A survey of films with (100) faces that contain oxygen for a target electron affinity

Which of 14 films with (100) faces that contain oxygen attains an electron affinity of 6.06 eV, within a tolerance of 0.20 eV? Candidates are calculated in turn, at the r2SCAN level in the unnamed plane-wave code.

Previous calculations provide the mean nearest-neighbour distance for all of the candidates. These values are given below.

| candidate | crystal structure | film | mean nearest-neighbour distance (Å) |
|---|---|---|---|
| MgSb2O6(100) | P4_2/mnm | 7.0 Å | 1.9444 |
| Sr2HfSnO6(100) | I4/m | 8.7 Å | 2.1058 |
| KAg2AsO4(100) | I-42m | 11.8 Å | 1.9686 |
| SnO2(100) | rutile | 14.5 Å | 2.0382 |
| HfSnO4(100) | Cmmm | 6.8 Å | 1.9958 |
| HfO2(100) | P4_2/nmc | 8.8 Å | 2.0502 |
| Lu4S5O(100) | C2 | 19.6 Å | 2.4174 |
| SiO2(100) | rutile | 10.6 Å | 1.7327 |
| Li2ScInO4(100) | I-4m2 | 6.4 Å | 2.0901 |
| WO3(100) | P4/ncc | 7.9 Å | 1.7652 |
| LaClO(100) | P4/nmm | 8.3 Å | 2.5480 |
| TiWO5(100) | Pmn2_1 | 7.6 Å | 1.7691 |
| Hf2Ti2TeO7(100) | – | 12 Å, Te at the surface | 1.9726 |
| LiLaTiO4(100) | P4/nmm | 7.5 Å | 1.9951 |

In earlier results for films with (100) faces that contain oxygen, the mean nearest-neighbour distances and electron affinities have mostly moved in opposite directions, a larger mean nearest-neighbour distance usually meaning a smaller electron affinity. The selection follows this pattern. The first candidate is Lu4S5O(100), whose electron affinity comes out at 2.93 eV. The next candidate, HfSnO4(100), has a smaller mean nearest-neighbour distance, namely 1.9958 Å, since the last result was too low. Its value is 5.63 eV. On a linear estimate from the last two results, the target corresponds to a mean nearest-neighbour distance of roughly 1.9287 Å. The closest remaining candidate is MgSb2O6(100), at 1.9444 Å, which yields 6.10 eV. The result agrees with the target of 6.06 eV to within the tolerance, so this crystal is the one required.